## Selecting from crystals of space group I-4 by band gap

We seek, among 16 crystals of space group I-4, a crystal with a band gap of 4.06 eV. A deviation of 0.20 eV is accepted. Each candidate is calculated separately with rev-vdW-DF2, using CP2K 2026.2.

We already know the mean atomic mass of all candidates. It is listed below.

| candidate | mean atomic mass (u) |
|---|---|
| ZnIn2Se4 | 87 |
| HfGe5N8 | 47 |
| BPO4 | 18 |
| Ge5SnN8 | 42 |
| Si5GeN8 | 23 |
| AlGaCdS4 | 48 |
| GaIn2SbAs4 | 90 |
| Cu2ZnSnSe4 | 78 |
| ZnGaInTe4 | 109 |
| BNO4 | 15 |
| Mg2SiSnAs4 | 62 |
| AlGaCu2S4 | 44 |
| ZnIn2Te4 | 115 |
| Al2CdS4 | 42 |
| Zr2SiGeO8 | 34 |
| Cu2ZnSnS4 | 55 |

We draw on earlier results for crystals of space group I-4. In these, a higher mean atomic mass usually comes with a smaller band gap. The search is guided accordingly.

We begin with Cu2ZnSnSe4. The result is 0.00 eV. This is too low. The next candidate should have a lower mean atomic mass. We take BPO4, with a mean atomic mass of 18 u. It gives 7.19 eV. A linear estimate from the last two results points to a mean atomic mass near 44 u. The closest candidate left is AlGaCu2S4, with 44 u. Its value is 0.94 eV. The last two results define a straight line. It reaches the target at a mean atomic mass of about 31 u. Among those left, Zr2SiGeO8 is closest, at 34 u, and gives 3.94 eV. With this result the target is met. The search ends here.